Among 9 crystals of three elements, a crystal with a Young's modulus of 56 GPa is sought, with a tolerance of 5 GPa. Each candidate is calculated in turn, using PET-OMat-S in UPET.

The candidates are listed below together with their volume per atom. Each value is taken from earlier calculations.

```
candidate           volume per atom (Å³)
ZrHfS (Imm2)                       19.91
Nb5CN4 (R-3m)                      11.17
Si3GeSn2 (P3m1)                    25.92
Fe5Pd3Rh2 (P4/mmm)                 13.58
NiCuSn2 (P-6m2)                    18.30
NbInNi2 (P4/mmm)                   15.46
Na2BrCl (P4/mmm)                   25.38
AgPtSn2 (P-3m1)                    22.66
TiNi6Si4 (P-6m2)                   11.99
```

Within crystals of three elements, earlier results show a trend. Those whose volume per atom is larger mostly have a Young's modulus that is lower. This trend guides which candidate is taken next.

The first candidate is Nb5CN4. Its Young's modulus comes out as 276 GPa. Since the result is too high, Na2BrCl is chosen next for its larger volume per atom of 25.38 Å³. It yields 32 GPa. Line through the last two results: volume per atom ≈ 23.98 Å³. Nearest candidate left is AgPtSn2 at 22.66 Å³. It gives 53 GPa. This crystal is therefore the one that was sought.